At which biaxial strain in the (001) plane does the strain normal to the plane of Zn2SnPb (Pm) come to -2.11 %, within 0.20 %? We answer this with calculations using optB86b-vdW in VASP. The settings available for the runs were -2, -1, +1 and +2 %, and no others.

Starting with -2 %, we get 2.08 %.

The value so far is too high. Since a crystal that is stretched in a plane usually gets thinner across it, the next setting should lie on the side that corrects this, so we try +1 %, which gives -0.94 %.

A linear estimate from the last two runs puts the target near +2.2 %, so we run at +2 %, the closest setting available, and get -2.01 %.

That is close enough to the target of -2.11 %, and the search stops after three runs.